### Matching a wanted maximum zone-centre phonon frequency without LO shift among crystals that contain germanium

Here the question is which crystal among 13 crystals that contain germanium reaches a maximum zone-centre phonon frequency without LO shift of 774 cm⁻¹, within 30 cm⁻¹. We calculate the maximum zone-centre phonon frequency without LO shift candidate by candidate with PBEsol in Quantum ESPRESSO.

Before starting, we gather the volume per atom of each candidate from earlier calculations in the following table.

```
candidate	structure	volume per atom (Å³)
ZrGeO4	I-4m2	12.45
NaGe3	Cu3Au type	18.88
LiGePO4	I-4	13.50
TiGe	zinc blende	23.89
Ge2SiN4	spinel	9.40
ZrGeO4	R-3m	10.03
TiGeO3	R-3	14.03
RuGe	P2_13	14.07
Si3GeO8	C2/m	8.24
SiGe	P6_3mc	21.20
YRu2Ge2	I4/mmm	17.30
Hf5GeN8	F-43m	12.61
PtWGe2	Heusler	14.87
```

Among crystals that contain germanium, earlier results show that the maximum zone-centre phonon frequency without LO shift is mostly lower when the volume per atom is larger, which gives us a sensible order in which to test the candidates.

1. As a first candidate we take YRu2Ge2, which gives 296 cm⁻¹.
2. Too low. A crystal with a smaller volume per atom should bring us closer, so we try Ge2SiN4 with 9.40 Å³, which gives 857 cm⁻¹.
3. From the last two results, a linear estimate gives a volume per atom of roughly 10.57 Å³. Among the candidates left, ZrGeO4 (R-3m) is nearest with 10.03 Å³. The result is 565 cm⁻¹.

After three runs, the search ends without a match. Judging by the results so far and the rule that guided the search, the crystal we want should have a volume per atom between 9.40 Å³ and 10.03 Å³, yet none of the untried candidates falls in that range. The closest result was that of Ge2SiN4, at 857 cm⁻¹.